Here the strain along [1-100] under uniaxial stress is varied until the band gap of AlB5N6 (P-62m) comes to 3.67 eV, allowing 0.01 eV either way. Each run is a rev-vdW-DF2 calculation in Quantum ESPRESSO 7.5. Only the following settings can be run: -1.5, 0, +1.5 and +3 %.

The first calculation is at 0 % and yields 3.77 eV.

This is too high. One run does not show which direction to move in, so the second run is at +3 %, giving 3.67 eV.

This result is close enough to 3.67 eV, and the search ends after two runs.